## Finding a crystal with a set formation energy among crystals of space group P4/mmm

This brief looks among 12 crystals of space group P4/mmm for one with a formation energy of -3.19 eV/atom, with a tolerance of 0.07 eV/atom. Runs use MACE-MPA-0+D3(BJ) in MACE, one candidate at a time.

Each candidate's mean atomic mass is known in advance. The table gives it.

```
candidate   mean atomic mass (u)
Ba2YBiO6                    66.9
BaZr2PbO6                   62.3
SrCaZr2O6                   40.6
CsSnBr2Cl                   89.4
KLaSn2O6                    51.1
La2ZnSnO6                   55.8
NaLaZr2O6                   44.0
BaSr2Ti3O9                  40.0
HfAl2SnO6                   44.7
CsRbPb2I6                  139.4
RbZr2BiO6                   57.3
CsPbBr2Cl                  107.1
```

Guide for the choice: in earlier results for crystals of space group P4/mmm, crystals with a higher mean atomic mass have mostly had a higher formation energy.

I start with SrCaZr2O6, which gives -3.36 eV/atom. Since the value falls short, I move to a higher mean atomic mass and choose HfAl2SnO6 (44.7 u). The result is -2.70 eV/atom. Above the target, so the next candidate should have a lower mean atomic mass. NaLaZr2O6, at 44.0 u, gives -3.31 eV/atom. Search ended without a match. The results and the guiding rule point to a mean atomic mass between 44.0 u and 44.7 u, but none of the remaining candidates falls in that interval. Closest result: NaLaZr2O6, with -3.31 eV/atom.